To find a crystal with a band gap of 2.886 eV (tolerance 0.090 eV) among 14 films that contain bismuth, we calculated candidates individually with r2SCAN in the unnamed code.

For each candidate, the table below lists the mean nearest-neighbour distance from earlier calculations.

\begin{tabular}{lrrr}
\hline
candidate & crystal structure & film & mean nearest-neighbour distance (Å) \\
\hline
SrAgBiSe3(010) & P2\_1/m & 8.4 Å & 2.7263 \\
Pt2Bi3Sb(0001) & R-3 & 11.9 Å & 2.7452 \\
SrBiClO2(100) & Cmcm & 5.7 Å & 2.3676 \\
GaBiO3(001) & Pcca & 9.9 Å & 1.8901 \\
KBiS2(11-20) & R-3m & 12.3 Å & 2.7418 \\
AlInBiAs(11-20) & R3m & 20.1 Å & 2.5702 \\
SnBi2(11-20) & – & 14 Å, Sn at the surface & 3.0136 \\
Bi2SO2(001) & Pnnm & 5.7 Å & 2.2500 \\
Hf4BiAsP2(11-20) & P-6m2 & 9.3 Å & 2.5611 \\
Ga5Bi3As2(110) & – & 11 Å, As at the surface & 2.5980 \\
AlInBi2(010) & Amm2 & 12.1 Å & 2.9262 \\
MoBiF6(10-10) & R-3 & 4.9 Å & 2.0674 \\
PbBi(110) & P4/mmm & 12.5 Å & 3.3956 \\
GaInBiAs(11-20) & R3m & 11.0 Å & 2.5647 \\
\hline
\end{tabular}

For films that contain bismuth, earlier results indicate that the band gap is mostly smaller where the mean nearest-neighbour distance is larger. This served as a guide in the search. For PbBi(110), the first candidate, the calculated band gap is 0.000 eV. The result falls short of the target. Moving to a smaller mean nearest-neighbour distance, we calculated SrBiClO2(100) (2.3676 Å) and obtained 2.859 eV. Since its value matches the target of 2.886 eV within the tolerance, this crystal is the one that was looked for.